### Control of the density of PbTiO3 (P4mm) by strain along [001] under uniaxial stress

We determine, with PET-OMat-S in UPET, the strain along [001] under uniaxial stress at which PbTiO3 (P4mm) attains a density of 7.128 g/cm³ to within 0.007 g/cm³. Calculations are available only at -1.6, -0.8, 0, +0.8 and +1.6 %.

At +1.6 %, the result is 7.092 g/cm³. Because stretching a crystal usually lowers its density, a value that is too low points to 0 %. It gives 7.171 g/cm³.

A linear estimate from the last two runs points to about +0.87 %. We run the nearest setting, +0.8 %, and obtain 7.128 g/cm³. With this result within tolerance, the search for 7.128 g/cm³ ends.

Runs are summarized below in the sequence in which they were carried out.

```
strain (%)  density (g/cm³)
1.6                   7.092
0                     7.171
0.8                   7.128
```